**Setting the mean nearest-neighbour distance of CuSn (NiAs type) through the strain along [0001] under uniaxial stress**

We determine the strain along [0001] under uniaxial stress for which the mean nearest-neighbour distance of CuSn (NiAs type) comes to 2.5788 Å, within 0.0010 Å, by a sequence of calculations with PBEsol in the unnamed code. At settings other than -0.5, 0, +0.5 and +1 %, no runs could be done.

The first run, at 0 %, gives 2.5855 Å. The current result is too high, and stretching a crystal usually moves its atoms apart. This fixes the side on which the next setting is chosen. At -0.5 % the calculation gives 2.5791 Å. The result therefore agrees with the target of 2.5788 Å within the tolerance, and no further run is needed.